Among 11 crystals of space group Pmm2 that contain bromine, which one has a volume per atom of 25.18 Å³ (within 0.50 Å³)? We compute candidates singly with LDA in CP2K. The table below lists the known mean atomic mass of each candidate.

\begin{tabular}{lr}
\hline
candidate & mean atomic mass (u) \\
\hline
Cr2BiIBr2 & 99.95 \\
CdGeBr2O2 & 62.81 \\
MgZnI2Br2 & 83.88 \\
ZrMoPBr & 74.51 \\
Ti2BrN2Cl & 39.85 \\
MgCdI2Br2 & 91.72 \\
Cr2PIBr2 & 70.28 \\
Cr4S3Br4O & 53.31 \\
CrGaS2Br2 & 57.61 \\
In2BrClO2 & 62.83 \\
Cr2AsIBr2 & 77.60 \\
\hline
\end{tabular}

For crystals of space group Pmm2 that contain bromine, earlier results link a higher mean atomic mass mostly to a larger volume per atom. We pick candidates with this in mind.

The search begins with MgCdI2Br2 and obtains 33.94 Å³. The result exceeds the target. Next comes CdGeBr2O2, whose mean atomic mass is lower at 62.81 u, and it yields 18.09 Å³. A straight line through the last two results places the target at a mean atomic mass of about 75.74 u. Among the remaining candidates, ZrMoPBr comes nearest, with 74.51 u, and gives 18.65 Å³. The result falls short of the target. Next comes MgZnI2Br2, whose mean atomic mass is higher at 83.88 u, and it yields 31.78 Å³. A linear estimate from the last two results suggests a mean atomic mass of roughly 79.17 u. The closest remaining candidate is Cr2AsIBr2 (77.60 u), which yields 23.71 Å³. To meet the target of 25.18 Å³, the wanted crystal should have a mean atomic mass between 77.60 u and 83.88 u, as the rule and the results so far indicate. No candidate that remains untried lies there. The search ends with Cr2AsIBr2 nearest, at 23.71 Å³.